**Screening of crystals of space group Pmm2 for a given density of states near the Fermi level**

Task: find which of 10 crystals of space group Pmm2 has a density of states near the Fermi level of 0.34 states/eV per atom, within 0.01 states/eV per atom. The density of states near the Fermi level is calculated for one candidate at a time with PBEsol in FLEUR MaX-R8.1. Relaxation of the structures had been done separately with LDA.

Values of mean atomic mass, available for all candidates, are given in the following table.

```
candidate,mean atomic mass (u)
ZnCd3Pt3Sn,138.32
Ru2AsS,77.28
ZrTi3Si4,43.40
ZrTiSiGe,59.95
Ru2AsTe,101.17
ZrTaSiGe,93.22
ZnHg3Pt3Sn,171.39
Cu3Ag3Sn2,93.96
NaTiSeS,45.47
ZrTa3Si4,93.30
```

For crystals of space group Pmm2, earlier results link a higher mean atomic mass to a mostly lower density of states near the Fermi level. The next candidate is chosen on that basis.

1. Starting with Ru2AsS, the calculated density of states near the Fermi level is 0.50 states/eV per atom.
2. The value exceeds the target. Next is ZnCd3Pt3Sn, which has a higher mean atomic mass (138.32 u). Result: 0.35 states/eV per atom.

That matches the target of 0.34 states/eV per atom, so this crystal is the one sought. The search is complete after two runs.